At which thickness of a film with (111) faces does the density of states near the Fermi level of In2Pt (antifluorite) come to 0.56 states/eV per atom? The tolerance is 0.02 states/eV per atom. Runs are done with PBEsol in SIESTA 5.4.2. Calculations can be done for 3.7, 7.5, 11.2 and 14.9 Å and for no other settings.

First setting 11.2 Å. The value comes out as 0.48 states/eV per atom.

This is too low. One run does not show which way to go, so a second run is made at 14.9 Å. It gives 0.39 states/eV per atom.

The change was in the wrong direction. A run at 3.7 Å, on the other side, gives 0.70 states/eV per atom.

3.7 Å and 11.2 Å bracket the target. So 7.5 Å is tried next. Result: 0.57 states/eV per atom.

The value is within the tolerance. The target was 0.56 states/eV per atom. Runs made: four runs.